The aim is to find the biaxial strain in the (0001) plane at which the density of AlGaIn2O6 (R3) reaches 6.449 g/cm³, within 0.010 g/cm³. Calculations with revPBE in SIESTA answer this. The available runs cover the settings -3, -2, -1 and 0 %. No other setting can be run.

The first run, at 0 %, gives 6.202 g/cm³. The last result was too low. The correction follows from the fact that stretching a crystal usually lowers its density. The next run was made at -2 %. This gave 6.364 g/cm³. A linear estimate from the last two results points to about -3.0 %. The run at -3 %, the closest available setting, gives 6.447 g/cm³. The target was 6.449 g/cm³, and this result lies within the tolerance. The search therefore ends.